Target volume per atom of Ba2LaFe3O9 (P-3m1): scan over pressure

This search looked for the pressure at which Ba2LaFe3O9 (P-3m1) had a volume per atom of 10.71 Å³, within 0.03 Å³. All runs used LDA in VASP 6.6.1. Calculations were possible only at 0, 2.5, 5 and 10 GPa, so the search was restricted to these settings.

At 0 GPa, the first calculation gave 11.24 Å³. The result was too high, and it is known that pressure lowers the volume per atom. The search therefore moved to 2.5 GPa, which gave 11.10 Å³. A straight line through the last two runs reached the target at about 9.5 GPa. The nearest available setting was 10 GPa, which gave 10.72 Å³. With this result inside the tolerance, the search was complete after three runs.